A search among crystals with the half-Heusler structure for a given maximum zone-centre phonon frequency without LO shift

Which of 10 crystals with the half-Heusler structure reaches a maximum zone-centre phonon frequency without LO shift of 374.8 cm⁻¹, within 30.0 cm⁻¹? Each candidate is calculated in turn with LDA in Quantum ESPRESSO 7.5.

The table below lists the volume per atom of every candidate, taken from earlier calculations.

```json
[
  {"candidate": "PtRhSi", "volume per atom (Å³)": 14.349},
  {"candidate": "MgHF", "volume per atom (Å³)": 9.209},
  {"candidate": "SrHF", "volume per atom (Å³)": 15.238},
  {"candidate": "BaHF", "volume per atom (Å³)": 18.935},
  {"candidate": "RuMoSi", "volume per atom (Å³)": 15.585},
  {"candidate": "CaHF", "volume per atom (Å³)": 12.426},
  {"candidate": "ZrPtGe", "volume per atom (Å³)": 18.805},
  {"candidate": "NbRuSb", "volume per atom (Å³)": 18.799},
  {"candidate": "VRuSi", "volume per atom (Å³)": 14.773},
  {"candidate": "AlAgGe", "volume per atom (Å³)": 18.465}
]
```

The choice is guided by earlier results for crystals with the half-Heusler structure, in which the maximum zone-centre phonon frequency without LO shift is mostly lower where the volume per atom is larger.

The first candidate is ZrPtGe, with a maximum zone-centre phonon frequency without LO shift of 218.1 cm⁻¹. This result is too low, so a crystal with a smaller volume per atom is taken next: NbRuSb, with a volume per atom of 18.799 Å³. It gives 237.9 cm⁻¹. The result is too low, which points to a smaller volume per atom. The next candidate is therefore AlAgGe, with a volume per atom of 18.465 Å³, and it gives 228.9 cm⁻¹. For AlAgGe, the result departs from the target despite the rule of thumb. The volume per atom is evidently not the only factor, and the search proceeds. Since the result is too low, RuMoSi is taken next, with its smaller volume per atom of 15.585 Å³. It gives 318.6 cm⁻¹. A straight line through the two latest results suggests a volume per atom near 13.781 Å³. The remaining crystal closest to it is PtRhSi (14.349 Å³), with a result of 368.6 cm⁻¹. The result meets the target of 374.8 cm⁻¹ within the tolerance, so this is the crystal sought.